Which thickness of a film with (11-20) faces gives ZnBe3Se2S2 (R3m) an ionisation energy of 5.96 eV, within 0.03 eV? Runs with PBEsol in VASP are used to find it. Runs are available only at 3.6, 5.4, 7.2 and 9 Å.

Run one is at 3.6 Å and gives 6.43 eV. The starting setting was the most extreme one available. Its value exceeded the target. Settings on the far side do not exist, so the search moved the other way. With 5.4 Å, the value is 6.07 eV.

The last step went the right way but not far enough. The next run is at 7.2 Å. It gives 5.96 eV. The target of 5.96 eV is reached within the tolerance. The search ends here after three runs.